Crystals that contain germanium: crystal with a given minimum direct gap

Task: among 8 crystals that contain germanium, find one with a minimum direct gap of 0.582 eV (tolerance 0.040 eV). Method: rev-vdW-DF2, in VASP 6.6.1, one candidate per run. For each candidate, the formation energy is already available from earlier calculations:

| candidate | structure | formation energy (eV/atom) |
|---|---|---|
| GeBi2Sb2Te7 | P3m1 | −0.16 |
| Sc2GeSb2Te7 | P-3m1 | −0.56 |
| Ge5Sn3Se8 | P1 | −0.33 |
| GeBiSb3Te7 | P3m1 | −0.15 |
| InGe2BiTe5 | P3m1 | −0.17 |
| Ge3PbS4 | Pm | −0.44 |
| Ge3SO6 | P2_1/m | −1.34 |
| Ge4SnTe4Se | R3m | −0.17 |

In earlier results for crystals that contain germanium, the minimum direct gap is mostly smaller where the formation energy is higher. This is used to select among the candidates.

1. The first candidate is Ge5Sn3Se8. Its minimum direct gap: 0.838 eV.
2. Since the last result is too high, the next candidate has a higher formation energy: InGe2BiTe5, at −0.17 eV/atom, giving 0.618 eV.

This crystal is the one sought, and the search ends.